Calculations with PET-OMAD-S+D3(BJ) in UPET are carried out on 11 crystals of space group Cm, one at a time, to find one with a Young's modulus of 126 GPa, within 9 GPa. The following table gives the mean nearest-neighbour distance of each candidate, taken from previous calculations.

```
candidate    mean nearest-neighbour distance (Å)
GaIn4Sb2As3                               2.5820
AlGaInAs3                                 2.4558
Y4ScInN6                                  2.3177
Sc2AlGaN4                                 2.0903
AlGaInSb3                                 2.6468
YAl2In2N5                                 1.9700
W3MoSe2S6                                 2.4054
AlGaInN3                                  1.9325
Ga6SbAsP4                                 2.3575
WMo2Se4S2                                 2.4466
AlGaInP3                                  2.3658
```

Earlier results for crystals of space group Cm show that those with a larger mean nearest-neighbour distance mostly have a lower Young's modulus. This relation is used to guide the choice of candidates.

The first candidate is AlGaInN3, whose Young's modulus comes out as 210 GPa. The target has been exceeded, which calls for a larger mean nearest-neighbour distance. The next candidate is Sc2AlGaN4, with 2.0903 Å, and the result is 363 GPa. The outcome for Sc2AlGaN4 runs against the rule of thumb, as it moves away from the target. The mean nearest-neighbour distance is therefore not a complete guide, and further candidates are considered. Since the result exceeds the target, the next candidate should have a larger mean nearest-neighbour distance. AlGaInSb3, at 2.6468 Å, is selected and yields 62 GPa. From the last two results, a linear estimate indicates a mean nearest-neighbour distance of approximately 2.5285 Å. The next candidate is therefore GaIn4Sb2As3 (2.5820 Å), with the result 62 GPa. Since the result falls short of the target, the next candidate should have a smaller mean nearest-neighbour distance. WMo2Se4S2, at 2.4466 Å, is selected and yields 117 GPa. This crystal is therefore the one sought, and the search ends after five runs.